The mean nearest-neighbour distance of InP (zinc blende) should come to 2.582 Å, within 0.001 Å. I searched for the strain along [111] under uniaxial stress that does this, using GFN1-xTB in tblite. Keep in mind that the settings are limited to -1.5, -1, -0.5 and 0 %.

I started at 0 %. That gave 2.587 Å.

So far the value is too high. Since stretching a crystal usually moves its atoms apart, the next setting should be -0.5 %. It gives 2.582 Å.

This lies within the tolerance of the target. The search took two runs.